Pressure as a route to a target Young's modulus in Al (fcc)

To find the pressure that brings the Young's modulus of Al (fcc) to 146.7 GPa within 3.0 GPa, runs with PBEsol in VASP are made at several settings. Runs could be performed at 0, 2.5, 5 and 10 GPa and at no other settings.

The search begins at 0 GPa, which gives 93.3 GPa. With the first run placed at the extreme end of the range and its result too low, the search could only move in one direction. 2.5 GPa was therefore tried next, giving 106.6 GPa. The last two runs, joined by a straight line, point to about 10.0 GPa. The closest available setting, 10 GPa, gives 144.9 GPa. Since this is within the tolerance of the target value, the search was complete after three runs.